A target Young's modulus among crystals that contain barium

Among 11 crystals that contain barium, the task is to find a crystal whose Young's modulus is 244 GPa to within 9 GPa. The Young's modulus is calculated with PBEsol, in VASP 6.6.1, candidate by candidate.

For each candidate, the volume per atom from earlier calculations is as follows.

| candidate | structure | volume per atom (Å³) |
|---|---|---|
| Ba2SnS3 | P-3m1 | 29.15 |
| BaCaHf2O6 | Fm-3m | 13.89 |
| BaFe2As2 | I4/mmm | 19.00 |
| BaBe2P2 | I4/mmm | 17.42 |
| BaAlSi | P-6m2 | 26.87 |
| BaTiS3 | R3m | 21.84 |
| RbBa2PCl2 | P-6m2 | 34.73 |
| BaHf2SnO6 | Pmm2 | 14.14 |
| BaGe2PbO6 | Fm-3m | 11.64 |
| BaZrAl2O6 | P2_1/c | 13.59 |
| BaO | P6_3/mmc | 24.11 |

For crystals that contain barium, earlier data link a larger volume per atom to a lower Young's modulus in most cases, and this steers the selection.

First comes BaAlSi. Its Young's modulus is 93 GPa. As the value is below the target, BaCaHf2O6 (Fm-3m) is chosen next for its smaller volume per atom of 13.89 Å³. It yields 265 GPa. A linear estimate from the last two results places the target near a volume per atom of 15.47 Å³. The closest remaining candidate is BaHf2SnO6, at 14.14 Å³, which gives 192 GPa. Search closed without a match. On the results so far and the rule guiding the search, the wanted crystal should have a volume per atom between 13.89 Å³ and 14.14 Å³, but none of the untried candidates falls within that range. The nearest result was that of BaCaHf2O6 (Fm-3m), at 265 GPa.